It was to be determined at which biaxial strain in the (0001) plane the band gap of MoS2 (R3m) comes to 1.795 eV within 0.030 eV. Calculations were performed with DFTB+ at the non-SCC DFTB+LJ level. All structures had been relaxed previously, using PBE+D3(BJ). The accessible settings are restricted to -1, -0.5, 0, +0.5 and +1 %, and no runs are possible at any other value.

The first run, at +1 %, gave 1.521 eV. A value below the target was obtained in the first run, which used a setting at one end of the range. The search is therefore continued on the one remaining side, with +0.5 %. The result is 1.650 eV.

The last two results, joined by a straight line, place the target at about -0.06 %. At 0 %, the nearest setting available, 1.787 eV was obtained. The target of 1.795 eV is thus met within the tolerance, and the search is ended after three runs.

The following table lists every run in the sequence in which it was carried out.

```
strain (%),band gap (eV)
1,1.521
0.5,1.650
0,1.787
```